# Density of ScNbO4 (P2/c) as a function of biaxial strain in the (001) plane

ScNbO4 (P2/c): the biaxial strain in the (001) plane that gives a density of 4.68 g/cm³ within 0.01 g/cm³ is sought. Each run uses rSCAN in VASP 6.6.1. The grid of settings is fixed at -2, -1, 0, +1 and +2 %, so every run has to use one of these.

The starting run, at 0 %, yields 4.73 g/cm³. Current result: too high. Because stretching a crystal usually lowers its density, +1 % is the setting to try next. The run gives 4.68 g/cm³. This is within tolerance of the target, so the search ends.